Ir (fcc): setting the Fermi velocity by shear strain between [001] and [110]

At which shear strain between [001] and [110] does the Fermi velocity of Ir (fcc) reach 7.444 ×10⁵ m/s, within 0.010 ×10⁵ m/s? We answer this with PBE calculations in VASP 6.6.1. Runs are restricted to 0, +2.25, +4.5 and +6.75 %, and no other settings can be requested.

We start at 0 % and obtain 7.580 ×10⁵ m/s. +2.25 % is tried next and gives 7.532 ×10⁵ m/s. It was the only direction left, because the first run used an extreme setting and its value was too high.

A straight line through the two latest runs hits the target near +6.4 %, so the next run is at +6.75 %. It gives 7.312 ×10⁵ m/s. From a linear estimate the target lies at about +4.1 %. Running at the nearest setting, +4.5 %, yields 7.438 ×10⁵ m/s. The result lies within the tolerance, and the search ends after four runs.